# Finding the pressure that gives WMoO6 (P4/mmm) a chosen mean nearest-neighbour distance

We look for the pressure at which the mean nearest-neighbour distance of WMoO6 (P4/mmm) reaches 1.862 Å within 0.002 Å, and answer this with PBEsol calculations in VASP 6.6.1. Calculations are possible at 0, 5, 10 and 15 GPa and at no intermediate or further settings.

The first run, at 0 GPa, gives 1.898 Å. So far the result is too high, and pressure usually brings the atoms closer together. The search therefore continues with 10 GPa and obtains 1.873 Å. Drawing a straight line through the last two results, we expect the target at about 14.4 GPa. The nearest setting, 15 GPa, yields 1.862 Å. The result meets the target within the tolerance, and the search stops after three runs.